### Minimum direct gap of HC2 (P2_1/c) as a function of pressure: locating a target value

This section determines, by M06-2X calculations in VASP, the pressure that brings the minimum direct gap of HC2 (P2_1/c) to 5.07 eV with a tolerance of 0.02 eV. Note on method: the structures were relaxed with HSE06+D3 ahead of, and independently of, the calculations reported here. It should be borne in mind that the workflow permits runs at 0, 2, 4 and 6 GPa alone.

Run one is made at 0 GPa and gives 5.32 eV.

Next is 4 GPa, which gives 5.08 eV. It was chosen because the first run, at an extreme of the range, gave a value above the target, so only one side of the range was left to search.

This falls within tolerance, so the search is complete after two runs.